## Candidates among crystals that contain gallium for a chosen electronic permittivity

Which of 14 crystals that contain gallium has an electronic permittivity of 2.24, to within 0.20? Each candidate is calculated in turn with r2SCAN in the unnamed plane-wave code.

Each candidate's band gap is already known from earlier work and is given in the table below.

<table>
<tr><th>candidate</th><th>band gap (eV)</th></tr>
<tr><td>Sc3GaIn2N6 (R3)</td><td>1.99</td></tr>
<tr><td>YAlGa4N6 (Cm)</td><td>2.60</td></tr>
<tr><td>GaN (zinc blende)</td><td>2.17</td></tr>
<tr><td>Al2Ga3InP6 (C2)</td><td>1.88</td></tr>
<tr><td>GaAgO2 (P6_3/mmc)</td><td>1.13</td></tr>
<tr><td>GaAgSnS4 (I-4)</td><td>1.87</td></tr>
<tr><td>Cs2LiGaH4F2 (C2/m)</td><td>2.98</td></tr>
<tr><td>Al2GaAsP2 (Imm2)</td><td>1.77</td></tr>
<tr><td>Al2Ga4P3N3 (C222)</td><td>1.41</td></tr>
<tr><td>SrGa2Ge2O8 (P-3)</td><td>3.70</td></tr>
<tr><td>NbGaF6 (R-3)</td><td>3.58</td></tr>
<tr><td>Al2GaN3 (P6_3mc)</td><td>3.76</td></tr>
<tr><td>Be2GaCuS4 (I-42m)</td><td>2.48</td></tr>
<tr><td>Na2AlGaS4 (I-4)</td><td>3.80</td></tr>
</table>

Earlier results for crystals that contain gallium show that those with a larger band gap mostly have a lower electronic permittivity, which guides the choice of candidate.

The first candidate is GaAgSnS4, with an electronic permittivity of 5.99. This is too high, so a crystal with a larger band gap is tried next: NbGaF6, whose band gap is 3.58 eV. It gives 2.15. This is the crystal that matches 2.24, so the search finishes here.